Question: at which shear strain between [001] and [110] does the mean nearest-neighbour distance of Ba2ZrTiO6 (P4/mmm) reach 2.201 Å, within 0.001 Å? Answered with PBE calculations in VASP 6.6.1. The available settings are 0, +1.5, +3 and +4.5 %, and no runs can be made at other values.

First run at 0 %: 2.206 Å.

First run at an extreme setting: the value is too high. All remaining settings lie on one side of it. Next is +3 %, with a result of 2.200 Å.

This meets the target within the tolerance, and no further runs are needed.

By interpolation, 2.201 Å exactly would fall at about +2.50 %.